## Setting the film height of Hf4Te5Se3 (single layer) by adjusting the biaxial strain in its plane

At which biaxial strain in its plane does the film height of Hf4Te5Se3 (single layer) reach 3.679 Å, within 0.004 Å? Calculations with PET-MAD-S 1.6 in UPET answer this. The available settings are -0.75, 0, +0.75 and +1.5 %, and no other values can be run.

At 0 %, the first calculation gives 3.653 Å. Since the result is too low and one point alone does not give a direction, a second run follows at +1.5 %. The result is 3.596 Å. The linear estimate from the last two runs is about −0.68 %. The closest setting we can use is −0.75 %, and there the result is 3.681 Å. The search is therefore complete after three runs, with the result within the tolerance.